GaP (zinc blende): lattice thermal conductivity at 300 K against pressure

Target: lattice thermal conductivity at 300 K of GaP (zinc blende) equal to 105.7 W/(m K) ± 0.4 W/(m K), varying the pressure. Method: PBEsol, run in VASP. Calculations are available only at the following settings: 0, 0.5, 1 and 1.5 GPa.

Starting at 0 GPa, the result is 102.8 W/(m K). With 1 GPa, the next run gives 108.7 W/(m K). This setting was chosen because the first run, made at the outermost available setting, gave a value below the target, which leaves settings on one side only. A straight line through the last two runs reaches the target at about 0.49 GPa. The nearest available setting is 0.5 GPa, which gives 105.9 W/(m K). With this result the target of 105.7 W/(m K) is reached within the tolerance, and the search stops.

A complete record of the runs, in the order carried out, is given below.

```
pressure (GPa)  lattice thermal conductivity at 300 K (W/(m K))
0                                                         102.8
1                                                         108.7
0.5                                                       105.9
```